The goal is a static permittivity of 6.63, with a tolerance of 1.00. We go through 11 crystals of space group P-31m one at a time and calculate the static permittivity with PBEsol in VASP.

From earlier calculations, the minimum direct gap of every candidate is already known:

```
candidate  minimum direct gap (eV)
CdSb2O6                       1.84
HgAs2O6                       1.42
PbAs2O6                       2.59
SrSb2O6                       3.24
SnSb2O6                       1.44
GeSb2O6                       1.85
Li2SnF6                       5.18
PbSb2O6                       2.32
SrBi2O6                       1.55
CaSb2O6                       3.14
In2MoO6                       2.08
```

Among crystals of space group P-31m, a larger minimum direct gap mostly goes with a lower static permittivity, according to earlier results. The search uses this to choose among the candidates.

The search begins with SnSb2O6. Its static permittivity comes out at 23.99. This is too high, so the next candidate has a larger minimum direct gap: PbAs2O6, at 2.59 eV. It gives 17.77. To bring the result down toward the target, we choose a larger minimum direct gap: SrSb2O6 with 3.24 eV, giving 9.19. Since the value is too high, the next choice is Li2SnF6, with a larger minimum direct gap of 5.18 eV. The calculation returns 6.97. This meets the target of 6.63, and the search stops after four runs.